Which of 11 crystals of three elements has a maximum zone-centre phonon frequency without LO shift of 392 cm⁻¹, within 20 cm⁻¹? Candidates were calculated one at a time using PBEsol+D3 in SIESTA.

The table below records the bulk modulus of each candidate, as obtained in earlier calculations.

| candidate | bulk modulus (GPa) |
|---|---|
| Mg4TeS3 (P3m1) | 53.10 |
| Al3AsP2 (Imm2) | 82.17 |
| Mg4TeSe3 (P-43m) | 49.04 |
| Ca2AsBr (R-3m) | 40.31 |
| ZnGeBr6 (R3) | 22.17 |
| CaCdF4 (Pmmn) | 94.84 |
| Mg2Zn3O5 (R3m) | 140.62 |
| Rb3BrCl2 (P-3m1) | 14.87 |
| LiZnAs (half-Heusler) | 62.22 |
| Zn4TeSe3 (P-43m) | 68.68 |
| MgGeN2 (R-3m) | 191.33 |

Earlier results for crystals of three elements showed that those with a higher bulk modulus mostly had a higher maximum zone-centre phonon frequency without LO shift. This trend was used to choose the next candidate.

The search started with ZnGeBr6, which gave 242 cm⁻¹. Since the value fell short of the target, Zn4TeSe3 was chosen for its higher bulk modulus of 68.68 GPa. The result was 233 cm⁻¹. Zn4TeSe3 did not follow the rule of thumb: its result moved away from the target. The bulk modulus alone was therefore not decisive, and further candidates were calculated. With the result too low, the search moved to a higher bulk modulus: CaCdF4 (94.84 GPa), which gave 393 cm⁻¹. This crystal satisfied the criterion, and the search was closed.